We determine, with r2SCAN calculations in the unnamed plane-wave code, the thickness of a film with (100) faces that brings the mean nearest-neighbour distance of BeAg2SnS4 (I-4) to 2.2230 Å within 0.0010 Å. The available settings are limited to 5.6, 8.4, 11.3 and 14.1 Å.

We start at 5.6 Å, which gives 2.2064 Å. Settings on only one side remain after the first run, at an extreme setting, returned a value that is too low. Running 11.3 Å next gives 2.2224 Å. This meets the target of 2.2230 Å within the tolerance, and no further runs are needed.